# Pressure as a handle on the volume per atom of CdAu3 (Cu3Au type)

We look for the pressure at which CdAu3 (Cu3Au type) has a volume per atom of 17.79 Å³, within 0.07 Å³, using PBE in VASP. Keep in mind that runs can be done only at 0, 3, 6 and 12 GPa.

Our first run is at 3 GPa. It yields 18.13 Å³. Because pressure lowers the volume per atom, a value that is too high calls for 6 GPa next. This run gives 17.76 Å³. The result lies within the tolerance, and the search is done after two runs. By interpolation, the setting for exactly 17.79 Å³ is about 5.76 GPa.